We looked for a crystal among 11 crystals of space group Pm that contain nitrogen whose shear modulus is 41.49 GPa, with a tolerance of 1.00 GPa. Each candidate was calculated in turn with PET-OMat-S in UPET 0.3.1.

For each candidate, the formation energy is known from previous calculations:

```
candidate   formation energy (eV/atom)
GaIn3SbN3                        0.099
AlGaAsN                         -0.421
Al3GaP2N2                       -0.714
HfSn2N4                         -0.346
SiGeSnN4                        -0.258
AlGaSbN                         -0.222
Al2Ga4As5N                      -0.346
Zn6WTeN8                        -0.050
AlGa5As5N                       -0.290
Al2Ga4P3N3                      -0.448
AlGaPN                          -0.460
```

Our choice was guided by earlier results for crystals of space group Pm that contain nitrogen, where those with a higher formation energy mostly have a lower shear modulus.

First we calculated Al3GaP2N2: 66.30 GPa. This is too high, so next we tried a crystal with a higher formation energy: AlGa5As5N, whose formation energy is -0.290 eV/atom. It gives 41.76 GPa. So this is the crystal we were looking for.